This experiment determines, with LDA in CP2K, the strain along [100] under uniaxial stress at which AlIn3N4 (Pm) has a minimum direct gap within 0.01 eV of 0.34 eV. The structures used here come from an earlier relaxation carried out with r2SCAN. No setting other than -2, -1, 0, +1 and +2 % can be used in the runs.

An initial run at −2 % returns 0.49 eV. The first run used an end setting of the range and its result was too high, so only settings on one side remain. The next is −1 %, which gives 0.44 eV.

A straight line through the last two runs reaches the target at about +1.0 %. The nearest available setting is +1 %, which gives 0.34 eV. This meets the target of 0.34 eV within the tolerance, and the search stops here.